Exercise: which of 10 crystals that contain germanium has a minimum direct gap of 1.632 eV, within 0.200 eV? The minimum direct gap is calculated one candidate at a time with SCAN in VASP. Structural relaxation was carried out separately, with r2SCAN, prior to these calculations. Each candidate's mean atomic mass, known in advance, is given below.

| candidate | structure | mean atomic mass (u) |
|---|---|---|
| ZrGeO4 | R-3m | 38.0 |
| Ca3HfGeO7 | I4mm | 40.3 |
| Ge2Bi2Te4S | Cm | 122.9 |
| ZrTiGe2O6 | Amm2 | 38.0 |
| BaSrZrGeO6 | F-43m | 48.5 |
| SiGeO4 | Cmmm | 27.5 |
| SiGeSnTe6 | Cc | 109.4 |
| Si7Ge | C2/m | 33.7 |
| TiGeO4 | P-4m2 | 30.7 |
| GePb3Se4 | P4/mmm | 126.3 |

Among crystals that contain germanium, a higher mean atomic mass mostly goes with a smaller minimum direct gap, according to earlier results. The search uses this rule.

1. The first candidate is Si7Ge. Its minimum direct gap comes out as 0.867 eV.
2. The result is below target, so a lower mean atomic mass is called for. SiGeO4 has 27.5 u and comes out at 3.848 eV.
3. Drawing a straight line through the last two points gives a target mean atomic mass of about 32.1 u. The candidate closest to this is TiGeO4, with 30.7 u. It yields 2.678 eV.

The search stops here after three runs. The rule and the data collected up to this point place the mean atomic mass of the wanted crystal between 30.7 u and 33.7 u, and none of the remaining candidates falls in that range. Of all results, Si7Ge's value of 0.867 eV came closest.